## Which of the crystals that contain indium has the wanted formation energy

Which of 13 crystals that contain indium has a formation energy of -2.036 eV/atom, within 0.080 eV/atom? The formation energy is calculated for one candidate at a time with PBEsol in VASP. The mean atomic mass of each candidate is listed below. These values are already known.

```
candidate            mean atomic mass (u)
In3As2P (P6_3mc)                    87.55
Sc2AlIn3N6 (C2/m)                   45.45
InCuF4 (Cmmm)                       42.39
AlInP2 (P-4m2)                      50.94
LaScIn2O6 (R32)                     50.95
In2NiCu4Ag (Pm)                     81.30
GaInO3 (Pnma)                       46.51
In3Ag5Se4 (Cm)                      99.97
Mg3In2O5F2 (I4/mmm)                 35.05
In4Cu4Te3SeS4 (P1)                  81.47
AlGaIn4P6 (Cm)                      61.82
AlIn2Cu3O6 (C2/m)                   45.27
InAuSe2 (R-3m)                     117.43
```

The candidates are crystals that contain indium. In earlier results for such crystals, a higher mean atomic mass mostly went with a higher formation energy. This rule guides the search. The first calculation, for In3As2P, gives -0.182 eV/atom. That is too high. The next candidate has a lower mean atomic mass. It is InCuF4, at 42.39 u, and it gives -1.915 eV/atom. By a straight line through the last two results, the target lies near a mean atomic mass of 39.24 u. Mg3In2O5F2 comes closest among the rest (35.05 u) and gives -1.990 eV/atom. This is the crystal sought. The search took three runs.